# Screening single layers by their ionisation energy

Calculations with LAK in VASP 6.6.1 are used to identify which of 12 single layers reaches an ionisation energy of 7.907 eV, within 0.100 eV, by taking the candidates one at a time. Earlier calculations give the band gap of each candidate, and these values are listed in the table below.

```
candidate  band gap (eV)
W3MoO8             1.315
SrBiS2F            1.399
PtSeS              1.761
GaS                3.006
LiBiCl4            3.381
MoTe2              1.102
CdCl2              4.756
Bi2S3              1.668
Sb2Se3             0.934
SrBiSe2F           1.185
PbSb2Te4           1.015
Sb2Te3             0.862
```

Among single layers, a larger band gap has mostly gone together with a higher ionisation energy in earlier results, and the search uses this to decide which candidate to try.

Our first calculation is for GaS, and it returns an ionisation energy of 6.486 eV. That result is too low, so a crystal with a larger band gap comes next: CdCl2, whose band gap is 4.756 eV. It gives 8.588 eV. Because the last value is too high, the next candidate should have a smaller band gap. LiBiCl4, at 3.381 eV, is chosen and yields 7.939 eV. This crystal is therefore the one the search was looking for.